At which biaxial strain in the (0001) plane does the band gap of WS2 (P6_3/mmc) reach 0.76 eV, within 0.01 eV? We answer this with PBE+D3(BJ) calculations in GPAW. We can run the calculation only at -2.4, -1.2, 0, +1.2 and +2.4 %.

The first run, at +1.2 %, gives 0.86 eV. We are above the target but cannot yet tell which way to move, so we calculate at 0 % as well. This gives 0.87 eV. The last step goes the wrong way, so we turn to +2.4 %, on the other side. It gives 0.76 eV. With this value inside the tolerance, the search stops. It takes three runs in all.